### Adjusting share of As replaced by Sb to reach a chosen mean nearest-neighbour distance in Al4As3P (Pmm2)

For Al4As3P (Pmm2), the mean nearest-neighbour distance depends on the share of As replaced by Sb. Runs with r2SCAN in VASP 6.6.1 find the share of As replaced by Sb that gives 2.4893 Å, within 0.0060 Å. The choice of setting is limited to 0, 33.3, 66.7 and 100 %.

First run at 0 %. Result: 2.4163 Å. The value from the first run is too low. That run used an extreme setting, so only one direction is left. We take 33.3 % next. The result is 2.4480 Å. Drawing a straight line through the last two results points to about 77 %. The next run is at 66.7 %, the nearest possible. It gives 2.4918 Å. This is within the tolerance. The search ends.